# Finding a target maximum gap near the Fermi level among point defects in crystals that contain aluminium

To find, among 9 point defects in crystals that contain aluminium, the one with a maximum gap near the Fermi level of 2.3 eV, within 0.1 eV, I calculated the candidates one by one using PBEsol in VASP 6.6.1.

For each candidate, the distance to the site's neighbours is known from earlier calculations. Here they are:

| candidate | crystal structure | defect | mean distance to neighbours (Å) |
|---|---|---|---|
| AlInB4N6 | Cm | Zn-doped, cell of 36 atoms | 1.945 |
| AlB2AsP2 | Imm2 | Si-doped, cell of 30 atoms | 2.294 |
| ScAlO3 | Pnma | Ga-doped, cell of 40 atoms | 2.291 |
| Al2Ga3N5 | Cm | Cd-doped, cell of 30 atoms | 2.172 |
| AlCuSe2 | I-42d | Cl-doped, cell of 32 atoms | 3.012 |
| Al2O3 | R3m | P-doped, cell of 35 atoms | 2.296 |
| AlGaSbAs | R3m | Se-doped, cell of 28 atoms | 2.556 |
| AlGa4Sb5 | Cm | Si-doped, cell of 30 atoms | 2.424 |
| Al6SbAs4P | C222 | 6.25% Te | 2.694 |

Since earlier results for point defects in crystals that contain aluminium show that a larger distance to the site's neighbours mostly comes with a smaller maximum gap near the Fermi level, I let this guide the choice.

My first choice was Se-doped AlGaSbAs, and its maximum gap near the Fermi level turned out to be 0.6 eV. This was too low, which called for a smaller distance to the site's neighbours. I chose Cd-doped Al2Ga3N5 at 2.172 Å, and the result was 2.1 eV. Being too low, the result pointed to a crystal with a smaller distance to the site's neighbours. That was Zn-doped AlInB4N6, at 1.945 Å, with a result of 2.8 eV. No match turned up. Based on the rule behind the search and on what we have so far, the distance to the site's neighbours of the crystal we are after ought to lie between 1.945 Å and 2.172 Å. The untried candidates all fall outside that range, so the search stops here, with Cd-doped Al2Ga3N5 at 2.1 eV as the closest result.